**Mean nearest-neighbour distance of WSiGe (I4mm) as a function of thickness of a film with (110) faces**

At what thickness of a film with (110) faces does the mean nearest-neighbour distance of WSiGe (I4mm) reach 2.5612 Å, within 0.0010 Å? Calculations with PBE in GPAW answer this. We may pick from 4.6, 7, 9.3 and 11.6 Å. No other setting can be run.

We start at 11.6 Å. The result is 2.5684 Å. The first run used the setting at one end of the range. Its result was too high. Only settings on one side remain, so 7 Å comes next. It gives 2.5537 Å. Between 7 Å and 11.6 Å the target is crossed. So the next run is at 9.3 Å. It gives 2.5613 Å. That is close enough to 2.5612 Å. The search stops after three runs.